### Reaching a target minimum direct gap in CdPbSe2 (P6_3mc) by varying the strain along [11-20] under uniaxial stress

Which strain along [11-20] under uniaxial stress gives CdPbSe2 (P6_3mc) a minimum direct gap of 1.10 eV, within 0.01 eV? We find out by calculation with LDA in SIESTA. Runs are available only at -4.5, -3, -1.5 and 0 %.

First run: at -1.5 %, the result is 1.19 eV. Too high so far. We cannot yet tell which way to move. The second run, at 0 %, yields 1.23 eV. A straight line through the last two runs reaches the target at about -4.9 %. The nearest available setting is -4.5 %. It gives 1.10 eV. This falls within the tolerance. No further runs are needed.